# Ge6Te3Se2S (C2/m): setting the lattice parameter a by pressure

Sought here is the pressure that gives Ge6Te3Se2S (C2/m) a lattice parameter a of 20.76 Å within 0.01 Å. The values come from PBEsol in VASP. Sampling is restricted to 0, 0.5, 1 and 1.5 GPa, with nothing in between.

At 0 GPa, the first run gives 20.92 Å. It is known that pressure usually shortens the lattice parameters. With the current value too high, that points to 0.5 GPa, and the run there gives 20.87 Å. Drawing a straight line through the last two points puts the target near 1.60 GPa, so 1.5 GPa comes next and gives 20.76 Å. After three runs, 1.5 GPa gives 20.76 Å, which meets the target of 20.76 Å.